For Si2Ge2Sn (Cm), what share of Ge replaced by C gives a mean nearest-neighbour distance of 2.355 Å within 0.030 Å? Calculations with PBEsol, done in VASP, will tell us. Only a fixed set of settings is available for the runs, namely 0, 25, 50, 75 and 100 %.

We begin at 100 % and obtain 1.926 Å. We started at the edge of the range of settings. That result was too low, which left only the settings on one side as candidates. Of these, 50 % came next, with a result of 2.087 Å. That was a step the right way, yet too small. The next run is further on, at 25 %, and it yields 2.276 Å. We are closer but not there yet. Continuing in the same direction to 0 %, we find 2.437 Å. Here the search stops without success. Settings 0 % and 25 % sit next to each other, and their results fall on either side of 2.355 Å, but neither is close enough. The nearer one is 25 %, which gave 2.276 Å. Drawing a straight line between the two results puts the target at roughly 13 %.